## Searching crystals that contain ruthenium for a given Fermi velocity

The aim is to find, among 8 crystals that contain ruthenium, a crystal whose Fermi velocity is 4.900 ×10⁵ m/s, to within 0.020 ×10⁵ m/s. Candidates are calculated one after the other using vdW-DF-C09 in SIESTA 5.4.2. From earlier calculations, the candidates have the following values of volume per atom.

| candidate | structure | volume per atom (Å³) |
|---|---|---|
| CuRu | Cmmm | 12.874 |
| NiRuBi2 | P-3m1 | 20.194 |
| TaRu3 | Cu3Au type | 14.408 |
| PtRu | P4/mmm | 14.237 |
| TaAlRu2 | P4/mmm | 14.549 |
| RuW | WC type | 14.651 |
| Ta2RuRe | Heusler | 15.805 |
| VRu3 | Cu3Au type | 13.367 |

In earlier results for crystals that contain ruthenium, the ones with a larger volume per atom mostly had a higher Fermi velocity as well. This serves as a guide for the search.

A first calculation for TaAlRu2 yields a Fermi velocity of 4.695 ×10⁵ m/s. That is below the target. Next comes Ta2RuRe, with a larger volume per atom of 15.805 Å³, and it gives 4.623 ×10⁵ m/s. This does not follow the rule of thumb: Ta2RuRe moves away from the target. Other factors besides the volume per atom play a part, so more candidates are tried. To bring the value up, a crystal with a larger volume per atom is needed. NiRuBi2, with a volume per atom of 20.194 Å³, gives 4.899 ×10⁵ m/s. This crystal is within the tolerance, and the search is complete.